Consider 13 crystals that contain oxygen. Using BEEF-vdW in VASP, we calculate the elastic constant C11 candidate by candidate until one reaches 275.2 GPa within 10.0 GPa. Earlier calculations give the volume per atom of each candidate, as listed in the table below.

```
candidate	volume per atom (Å³)
BaBiAsO6 (P312)	16.22
LuGaO3 (cubic perovskite)	11.26
Y2Sc2O (P4/mmm)	21.89
CaBiAsO6 (P312)	13.83
SnO2 (I-42d)	22.67
ScAuO2 (R-3m)	14.40
YGaO3 (cubic perovskite)	11.35
Y3GaO (Pm-3m)	20.97
Ca3SiO (Pm-3m)	21.23
Sr2NbAlO6 (Fm-3m)	12.18
NbAlPb2O6 (Fm-3m)	12.48
Ca6SiGeO2 (P4/mmm)	21.40
SiO2 (I-42d)	15.10
```

Earlier results for crystals that contain oxygen show that volume per atom and elastic constant C11 mostly move in opposite directions, so that a larger volume per atom tends to go with a smaller value of elastic constant C11. We use this to guide the choice among the candidates. We start with Y2Sc2O, for which the calculation gives 98.4 GPa. Since the result is too low, we choose CaBiAsO6, whose volume per atom of 13.83 Å³ is smaller. The calculation gives 206.9 GPa. That falls short, so we pick a candidate with a smaller volume per atom, namely LuGaO3 (11.26 Å³), which yields 328.9 GPa. The straight line through the two latest results meets the target at a volume per atom of about 12.39 Å³. Among the remaining crystals NbAlPb2O6, with 12.48 Å³, is closest, and its result is 250.5 GPa. Joining the last two results by a straight line, we expect the target near a volume per atom of 12.10 Å³. The closest remaining candidate is Sr2NbAlO6, at 12.18 Å³, which yields 276.5 GPa. This is the crystal we were looking for, and it took five runs to find it.